### The band gap of crystals of three elements: a screening

Which of 13 crystals of three elements has a band gap of 3.4 eV, within 0.2 eV? We calculate the band gap with HSE06@PBE in GPAW 26.7.0, one candidate at a time. A relaxation with PBEsol precedes these calculations and supplies the structures. We start from the mean atomic mass of each candidate, which the table gives:

```
candidate	mean atomic mass (u)
RbAuTe (Pmma)	136.7
MgIr2O4 (spinel)	67.5
In2AsP (I-42d)	83.9
K2PtF6 (P-3m1)	43.0
AlAgS2 (I-42d)	49.7
CaBeO4 (P2_1/c)	18.8
RbK2Cl3 (I4/mmm)	45.0
Zr3Hf2O10 (C2/m)	52.7
InAlSb2 (Pmc2_1)	96.3
Sr2HgN2 (I4/mmm)	80.8
MgGeP2 (Pna2_1)	39.7
SrZnO2 (Pnma)	46.2
LuInO3 (R-3)	67.6
```

Earlier results for crystals of three elements show that those with a higher mean atomic mass mostly have a smaller band gap, and this guides the choice of the next candidate. We begin with LuInO3 and obtain 4.6 eV. Too high, so we pick a crystal with a higher mean atomic mass, namely In2AsP at 83.9 u. It yields 0.8 eV. Too low, so we pick a crystal with a lower mean atomic mass, namely Sr2HgN2 at 80.8 u. It yields 1.2 eV. The results collected so far and the rule behind the search point to a mean atomic mass between 67.6 u and 80.8 u. The untried candidates do not reach into this window, so the search closes without a find. Of the crystals computed, LuInO3 comes closest, with 4.6 eV.